The task is to find which of 8 crystals of two elements has a Fermi velocity of 3.94 ×10⁵ m/s, within 0.10 ×10⁵ m/s. The Fermi velocity is calculated for one candidate at a time with PBE in PySCF 2.15.1. Before these calculations, all structures had been relaxed with PBE+D3(BJ).

The known mean atomic mass of the candidates is as follows.

```
candidate          mean atomic mass (u)
MoS2 (CdI2 type)                     53
PtSn2 (I4/mmm)                      144
InSb (P4/nmm)                       118
NbTe2 (CdI2 type)                   116
PtPb2 (I4/mmm)                      203
PtSb2 (I4/mmm)                      146
CuSe (P4/nmm)                        71
PtBi2 (I4/mmm)                      204
```

The choice of candidate follows a trend from earlier results for crystals of two elements: where the mean atomic mass is higher, the Fermi velocity is mostly higher as well.

1. The first run, for PtBi2, yields a Fermi velocity of 7.87 ×10⁵ m/s.
2. The result lies above the target. Next is CuSe, whose mean atomic mass of 71 u is lower, and the calculation gives 4.77 ×10⁵ m/s.
3. Too high. The next candidate, MoS2, has a lower mean atomic mass of 53 u and gives 3.99 ×10⁵ m/s.

This crystal meets the target of 3.94 ×10⁵ m/s, found after three runs.